# Locating the pressure that yields a desired lattice parameter b for NbCl4 (C2/m)

For NbCl4 (C2/m), we vary the pressure until the lattice parameter b matches 6.852 Å to within 0.004 Å, calculated with optB88-vdW in SIESTA 5.4.2. Calculations are available only at 0, 0.5, 1 and 2 GPa.

The search begins at 0.5 GPa, with a result of 6.832 Å. 0 GPa is chosen next because the value is too low and pressure usually shortens the lattice parameters. This run gives 6.854 Å. The result is close enough to the target of 6.852 Å, so no further runs are needed.